### The biaxial strain in the (001) plane that gives Sn2TeSe (Amm2) a chosen in-plane stress

The task is to find a biaxial strain in the (001) plane for Sn2TeSe (Amm2). At that biaxial strain in the (001) plane, the in-plane stress should be −2.02 GPa, within 0.40 GPa. Calculations with rev-vdW-DF2 in Quantum ESPRESSO 7.5 answer this. The settings at which a calculation may be performed are restricted to -3, -1.5, +1.5 and +3 %.

Start at +1.5 %. The result is 1.67 GPa. So far the result was too high. It is known that more stretching needs more tensile stress. That pointed to −1.5 % as the next setting. The run gave −1.93 GPa. This is within the tolerance. The search ends here.